**The strain along [100] under uniaxial stress that gives Ga3AsP2 (P-4m2) a chosen minimum direct gap**

At which strain along [100] under uniaxial stress does the minimum direct gap of Ga3AsP2 (P-4m2) reach 1.33 eV? A deviation of 0.01 eV is allowed. The runs use PBE in GPAW. These calculations used fixed structures. They had been relaxed earlier with PBEsol. The settings at which a calculation may be performed are restricted to 0, +0.75, +1.5 and +2.25 %.

The first run is at 0 %. It gives 1.39 eV.
An end setting was tried first, and the value was too high. The remaining settings all lie on one side of it. Next comes +1.5 %, which gives 1.26 eV.
A linear estimate puts the target near +0.69 %. The nearest setting available is +0.75 %. There the result is 1.34 eV.
The target is met within the tolerance. That ends the search after three runs.

The table shows each run in turn. The first row is the first run made.

| strain (%) | minimum direct gap (eV) |
|---|---|
| 0 | 1.39 |
| 1.5 | 1.26 |
| 0.75 | 1.34 |